**Target change in volume per atom in silver-doped crystals**

Which of 10 silver-doped crystals has a change in volume per atom of -0.90 %, within 0.20 %? We calculate the change in volume per atom for one candidate at a time with PBEsol in VASP 6.6.1. Below is the distance to the site's neighbours for each candidate. These values come from earlier calculations.

```
candidate  crystal structure                      defect  mean distance to neighbours (Å)
MgPbSe2                 R-3m  Ag-doped, cell of 28 atoms                             2.81
Si3GeO8                 Cmmm  Ag-doped, cell of 24 atoms                             2.00
MgAuPd6               P4/mmm  Ag-doped, cell of 32 atoms                             2.79
BaLaCuBO5               P4bm  Ag-doped, cell of 36 atoms                             2.08
AuPd                    R-3m  Ag-doped, cell of 32 atoms                             2.81
Ti2VPt               Heusler  Ag-doped, cell of 32 atoms                             2.72
Al5Cd2                I4/mmm  Ag-doped, cell of 35 atoms                             2.93
CoNi3Si8                Cmmm  Ag-doped, cell of 24 atoms                             2.49
CaMgNi4                F-43m  Ag-doped, cell of 24 atoms                             2.89
CdTe             zinc blende  Ag-doped, cell of 32 atoms                             2.73
```

In earlier results for silver-doped crystals, the distance to the site's neighbours and the change in volume per atom mostly move in opposite directions. A larger distance to the site's neighbours points to a smaller change in volume per atom. This guides the search.

1. Candidate 1 is Ag-doped BaLaCuBO5, with a result of 2.20 %.
2. Above the target, so we move to a larger distance to the site's neighbours. Ag-doped CoNi3Si8 has 2.49 Å and gives 4.54 %.
3. The result for Ag-doped CoNi3Si8 does not follow the rule of thumb. So distance to the site's neighbours does not explain everything. The search continues. As the value lies above the target, Ag-doped Al5Cd2 is selected, having a larger distance to the site's neighbours of 2.93 Å. It gives -0.99 %.

This is the crystal the search looked for.